Runs with r2SCAN in GPAW 26.7.0 were used to locate the pressure at which the lattice parameter b of CoPtW2 (Pmm2) equals 4.3554 Å to within 0.0020 Å. The set of possible settings is fixed: 0, 2, 4 and 8 GPa.

A first calculation at 0 GPa returns 4.3717 Å.

So far the value is too high. The next setting follows from the fact that pressure usually shortens the lattice parameters, which points to 2 GPa. Its result is 4.3628 Å.

A straight line through the last two runs reaches the target at about 3.7 GPa. The nearest available setting is 4 GPa, which gives 4.3543 Å.

With 4.3543 Å at 4 GPa, the target of 4.3554 Å is met. The search took three runs.

The table below lists every run from the steps above in chronological order.

```
pressure (GPa)	b (Å)
0	4.3717
2	4.3628
4	4.3543
```